So here's the problem: for CaSe (rock salt), what pressure gives a bulk modulus of 52.2 GPa, to within 1.0 GPa? We'll work it out with PET-OMAD-S calculations in UPET. Runs exist for 0, 1, 2 and 4 GPa. Those are the only settings we can pick from.

Our first setting is 0 GPa, and it gives 47.8 GPa.

So the opening run was at the edge of the range, and it gave too low a value. There is no room to go further out, which means every remaining candidate is on one side. We take 1 GPa next and get 52.1 GPa. So the result falls within the tolerance, and the search is finished after two runs.